This section searches 12 films with (010) faces for one whose electron affinity is 3.74 eV, within 0.04 eV. Each candidate is calculated separately with PBE in VASP. Values of band gap from earlier calculations are available for all candidates and are given below.

| candidate | crystal structure | film | band gap (eV) |
|---|---|---|---|
| Al2GaSb3(010) | Imm2 | 19.8 Å | 0.6 |
| Si3Sn(010) | Fmm2 | 9.7 Å, H-capped | 0.8 |
| ScInS3(010) | Cm | 3.8 Å | 2.2 |
| SiGe5(010) | Imm2 | 12.1 Å, H-capped | 0.7 |
| La4S5O(010) | Cm | 8.6 Å | 2.4 |
| Ag4GeCS6(010) | Cm | 11.8 Å | 0.7 |
| Pb3TeSe2(010) | C2/m | 20.2 Å | 0.4 |
| LaInCu2O4(010) | C2/m | 3.6 Å | 1.6 |
| AlGaIn3As3N2(010) | Cm | 5.8 Å | 0.6 |
| ZnCdHgS3(010) | Cm | 4.1 Å | 1.9 |
| AlGaInAs3(010) | – | 10 Å, As at the surface | 0.8 |
| LiAg3Br4(010) | C2/m | 4.1 Å | 2.7 |

For films with (010) faces, a larger band gap has in earlier results usually been accompanied by a smaller electron affinity. The next candidate was selected accordingly.

The search begins with Al2GaSb3(010), which gives 4.09 eV. The result lies above the target, so Si3Sn(010), whose band gap is larger at 0.8 eV, is calculated next. It yields 3.77 eV. This crystal is therefore the one sought.